### Setting the in-plane stress of Si2GeSn (Cm) by biaxial strain in the (001) plane

At what biaxial strain in the (001) plane does the in-plane stress of Si2GeSn (Cm) reach -1.0 GPa, within 0.1 GPa? Calculations with SevenNet-0 in SevenNet answer this. Only -1, -0.5, +0.5 and +1 % are open to calculation.

The first run, at +0.5 %, gives 0.5 GPa. Current value: too high. Because more stretching needs more tensile stress, we move to -0.5 %. Result: -0.5 GPa. A straight line through the last two runs reaches the target near -1.00 %. The nearest available setting is -1 %, which gives -1.0 GPa. This meets the target, -1.0 GPa, within the tolerance. The search took three runs.